At which biaxial strain in the (001) plane does the density of Si4GeSn3 (Cm) reach 4.32 g/cm³, within 0.01 g/cm³? Calculations with r2SCAN in VASP answer this. We can compute results at -1.2, 0, +1.2 and +2.4 %, and at no other setting.

A first run at 0 % gives 4.38 g/cm³.
The value so far is too high. It is known that stretching a crystal usually lowers its density. The next run therefore used +1.2 % and gave 4.32 g/cm³.
The value falls within the tolerance. The search took two runs in all.